# Finding the strain along [0001] under uniaxial stress at which FeBO3 (R-3c) reaches a wanted uniaxial stress

I want the strain along [0001] under uniaxial stress at which FeBO3 (R-3c) has a uniaxial stress of -2.90 GPa, to within 0.30 GPa. To find it, I run SevenNet-0 calculations in SevenNet. Runs are only possible at -2, -1, +1 and +2 %.

A first run at +2 % yields 2.95 GPa. With the value too high, I use the fact that more stretching needs more tensile stress and pick -1 % next. This gives -1.51 GPa. The straight line through the last two runs crosses the target at about -1.9 %. I therefore calculate at -2 %, the nearest setting, which yields -3.05 GPa. The result lies within the tolerance, and I end the search.